The aim is to find the biaxial strain in the (100) plane that brings the in-plane stress of TaNbSb2 (Imm2) to 0.911 GPa, with a tolerance of 0.200 GPa. Runs were done with PBEsol in GPAW. Runs can only be performed at the following settings: -1.6, -0.8, +0.8 and +1.6 %.

Starting at −0.8 %, the result is −1.041 GPa. The value so far is too low. Since more stretching needs more tensile stress, the next run uses +0.8 %, which gives 1.030 GPa. The result is close enough to the target of 0.911 GPa, and two runs were needed in total. Interpolating between the runs, a value of exactly 0.911 GPa is estimated at about +0.708 %.